Which of 14 crystals of space group I4mm that contain molybdenum has a density of 12.997 g/cm³, within 0.300 g/cm³? The density is calculated with PBEsol in the unnamed plane-wave code for one candidate at a time. Known mean atomic mass for all candidates:

```
candidate   mean atomic mass (u)
NbWMo                      124.2
NbMo2CN2                    54.1
TaWMo                      153.6
HfMoO5                      50.6
TaNbMo                     123.3
MoSiGe                      65.6
TaNbMoC3                    67.6
MoSiC                       45.3
Ti3CrMoN5                   36.2
ZrTiMoN3                    46.2
NbVMo                       79.9
WMo3Si4Ge4                  72.9
TiTaMo                     108.3
Ti2MoCN2                    38.6
```

Guide for the choice: in earlier results on crystals of space group I4mm that contain molybdenum, those with a higher mean atomic mass mostly had a higher density.

Candidate 1, TaNbMo: density 12.240 g/cm³.

Below target. NbWMo, whose mean atomic mass is higher at 124.2 u, gives 12.818 g/cm³.

This is the crystal that was sought. The search ends.